At which share of Ga replaced by In does the bulk modulus of GaAs (zinc blende) reach 59 GPa, within 1 GPa? SevenNet-0 calculations in SevenNet answer this. Runs can be done only at 0, 25, 50, 75 and 100 %.

Starting point: 100 %, giving 40 GPa. With the starting setting at one end of the range giving too low a value, all remaining candidates lie on one side. Running 50 % gives 48 GPa. Right direction, too small a step. The next run is further on, at 0 %, and gives 58 GPa. The result is close enough to 59 GPa, and the search ends here.